Among 8 films that contain phosphorus, one with an electron affinity of 3.3 eV, within 0.1 eV, is sought. Calculations use PBEsol in Quantum ESPRESSO, one candidate per run. The band gap of each candidate is known from earlier calculations and is listed below.

```
candidate         crystal structure                    film  band gap (eV)
Al3Ga2P5(010)                    Cm                   3.9 Å          2.008
RbBa2PCl2(11-20)              P-6m2                   4.5 Å          1.165
In5As2P3(11-20)                 R3m                   8.4 Å          1.081
AlGa2P2N(100)                  Imm2                   3.6 Å          1.069
NaLiAsPN4(100)                  I-4                  12.4 Å          1.191
YZnPO(11-20)                   R-3m                   9.6 Å          1.191
In2AsP(110)                       –  8 Å, As at the surface          1.087
InBP2(11-20)                    R3m                   5.4 Å          0.192
```

Earlier results for films that contain phosphorus mostly pair a larger band gap with a smaller electron affinity. The next candidate is chosen on that basis. The search starts with In5As2P3(11-20): electron affinity is 4.0 eV. The value is too high. NaLiAsPN4(100), whose band gap is larger at 1.191 eV, gives 3.3 eV. With this result inside the tolerance, this crystal is the answer. The search ends.